Density of Si2Ge2SnC (P3m1) as a function of biaxial strain in the (0001) plane

Calculations with the unnamed code at the PBEsol level are used to find the biaxial strain in the (0001) plane at which Si2Ge2SnC (P3m1) has a density of 4.90 g/cm³ ± 0.02 g/cm³. Calculations are available only at -2, -1, 0, +1 and +2 %.

At +2 %, the first calculation yields 4.60 g/cm³. +1 % is chosen next. The value so far is too low, and stretching a crystal usually lowers its density. The run with +1 % gives 4.67 g/cm³.

A linear estimate based on the last two runs gives -2.3 %. The closest available setting is -2 %. It yields 4.91 g/cm³. The result matches 4.90 g/cm³ within the tolerance. The search ends after three runs.